For BaMo2Se2O11 (Cmc2_1), we search for the biaxial strain in the (010) plane that gives an effective electron mass of 2.216 mₑ within 0.008 mₑ. The runs use r2SCAN in VASP. Before these calculations, all structures had been relaxed with PBEsol. Calculations are available only at 0, +0.75, +1.5 and +2.25 %.

At +2.25 %, the result is 2.295 mₑ.
The search began at an end of the available settings. That result exceeds the target. The next candidate is +1.5 %, on the only side left. It yields 2.234 mₑ.
The last step went the right way but not far enough. The next run, at +0.75 %, gives 2.193 mₑ.
Between the neighbouring settings +0.75 % and +1.5 %, the result passes through the target of 2.216 mₑ. Neither setting is within the tolerance. The nearest result is 2.234 mₑ at +1.5 %. By linear interpolation, the target would be reached at about +1.17 %.